## Finding the biaxial strain in the (010) plane that gives Zr3HfO8 (Amm2) a chosen in-plane stress

At which biaxial strain in the (010) plane does the in-plane stress of Zr3HfO8 (Amm2) reach -2.789 GPa, to within 0.300 GPa? We answer this with PET-OMat-S calculations in UPET. Keep in mind that runs can be done only at -1, -0.5, +0.5 and +1 %.

At +1 %, the first result is 2.382 GPa. Our value is too high. It is known that more stretching needs more tensile stress. Following that, we try -0.5 % and obtain -1.423 GPa. A straight line through the last two runs reaches the target at about -1.04 %. The nearest available setting is -1 %, which gives -2.861 GPa. This result is close enough to -2.789 GPa, so we stop here.